We look for a crystal among 11 crystals that contain strontium whose formation energy is -2.6477 eV/atom, to within 0.1000 eV/atom. Each candidate is calculated in turn, using r2SCAN+D3(BJ)-ATM in the unnamed code.

Earlier calculations provide one mean nearest-neighbour distance per candidate. The table lists these values.

```
candidate	mean nearest-neighbour distance (Å)
Sr2HfNbO6 (P4/mmm)	2.19
SrCaHf2O6 (Cmmm)	2.16
Sr2ZnAsP (Cmc2_1)	2.71
SrSi2 (P6/mmm)	2.67
SrTiO3 (P4mm)	2.08
SrHfO3 (Pnma)	2.17
BaSrO2 (P4/mmm)	2.68
Sr2ZrTiO6 (I4/m)	2.10
Sr2TaAlO6 (Fm-3m)	2.08
Sr2LaNbO6 (Fm-3m)	2.22
SrCu2S2 (I4/mmm)	2.53
```

The choice of candidates follows a trend seen in earlier results for crystals that contain strontium. In these, a larger mean nearest-neighbour distance usually comes with a higher formation energy.

1. First, Sr2ZrTiO6 is calculated. The result is -3.5565 eV/atom.
2. The value is below the target. The next candidate needs a larger mean nearest-neighbour distance. Sr2HfNbO6 has 2.19 Å and gives -3.3672 eV/atom.
3. From a linear estimate through the last two points, the target lies at a mean nearest-neighbour distance of about 2.53 Å. SrCu2S2, at 2.53 Å, comes closest and returns -1.1304 eV/atom.
4. The target is lower than this result. A candidate with a smaller mean nearest-neighbour distance is therefore chosen. Sr2LaNbO6, at 2.22 Å, gives -3.1809 eV/atom.

The search ends here without a match. The results so far and the search rule place the wanted crystal at a mean nearest-neighbour distance between 2.22 Å and 2.53 Å. None of the untried candidates has a mean nearest-neighbour distance in that range. The closest result was that of Sr2LaNbO6, at -3.1809 eV/atom.